The question: at which biaxial strain in the (001) plane does the band gap of CsPH2O4 (P2_1/m) reach 5.107 eV, within 0.009 eV? Calculations with PBE in VASP 6.6.1 answer it. Runs are available only at -1.5, -0.75, 0, +0.75 and +1.5 %.

The starting point is +1.5 %. There the value is 5.024 eV. The search starts at the edge of the range of settings. That first value is already too low. So every remaining candidate lies on one side. Next comes +0.75 %. The result is 5.070 eV. Fitting a straight line to the last two runs gives about +0.15 %. So the next run is at 0 %. It gives 5.113 eV. The result is close enough to 5.107 eV. The search is complete after three runs.

All runs so far are collected below in the order in which they were carried out.

\begin{tabular}{lr}
\hline
strain (\%) & band gap (eV) \\
\hline
1.5 & 5.024 \\
0.75 & 5.070 \\
0 & 5.113 \\
\hline
\end{tabular}